### Matching a target mean nearest-neighbour distance in Ru (hcp) by varying the share of Ru replaced by Ir

The task is set for Ru (hcp). At which share of Ru replaced by Ir does its mean nearest-neighbour distance come to 2.66 Å, within 0.01 Å? Calculations with PBEsol in VASP are used to answer this. Available settings: 0, 25, 50, 75 and 100 %. No other settings can be run.

The starting point is 0 %. There, 2.63 Å is found. Too low a value was returned by the first run. That run had been made at an extreme setting. For this reason the remaining candidates all lie on one side, and 25 % is taken next. The result is 2.64 Å. From a linear estimate, the target is expected near 75 %. So 75 % is used, as the closest setting. The result is 2.68 Å. The target is placed at about 50 % by a straight line through the last two runs. The run at 50 %, the nearest setting, gives 2.66 Å. The result is close enough to 2.66 Å, and the search is complete.